## Locating the biaxial strain in the (110) plane that sets the volume per atom of MgZnTe2 (P-4m2)

Calculations with PBE in CP2K were used to find the biaxial strain in the (110) plane at which MgZnTe2 (P-4m2) has a volume per atom of 32.94 Å³, within 0.03 Å³. The calculations are limited to 0, +0.8, +1.6 and +2.4 %.

The starting point was 0 %, which gave 32.33 Å³. So far the result is too low. It is known that stretching a crystal usually gives it more volume. The search therefore moves to +0.8 %. There the value is 32.54 Å³. From the last two runs, a linear estimate puts the target at about +2.32 %. The run at the nearest setting, +2.4 %, yielded 32.94 Å³. This meets the tolerance. In total, the search required three runs.

The table below lists all runs described above in the order in which they were performed.

```
strain (%)  volume per atom (Å³)
0                          32.33
0.8                        32.54
2.4                        32.94
```